The aim here is to find the biaxial strain in the (0001) plane at which YSc2N3 (P-3m1) has a mean nearest-neighbour distance of 2.3044 Å, within 0.0010 Å. The mean nearest-neighbour distance was calculated with PET-OMat-S in UPET 0.3.1. Only the settings -1, -0.5, 0, +0.5 and +1 % are accessible in these calculations.

At 0 %, the first calculation yields 2.3110 Å. Our value is too high. We know that stretching a crystal usually moves its atoms apart, so the next setting to try is -1 %, and it yields 2.2985 Å. A straight line through the last two runs reaches the target at about -0.53 %. The nearest available setting is -0.5 %, which gives 2.3047 Å. This is within the tolerance of the target, and the search ends here.